Finding the pressure that gives TiTa5Ru6 (P2/m) a chosen mean nearest-neighbour distance

In this search, the setting that changes is the pressure, and the goal is a mean nearest-neighbour distance of 2.617 Å for TiTa5Ru6 (P2/m), within 0.002 Å. All runs use PET-OMAD-S in UPET. The calculations can only be carried out at a fixed set of settings, namely 0, 3, 6 and 12 GPa.

At 0 GPa, the starting point, the result is 2.627 Å. The value so far is too high. Since pressure usually brings the atoms closer together, the next setting to try is 3 GPa, on the side this points to. It gives 2.617 Å. This result is within the tolerance, which brings the search to an end.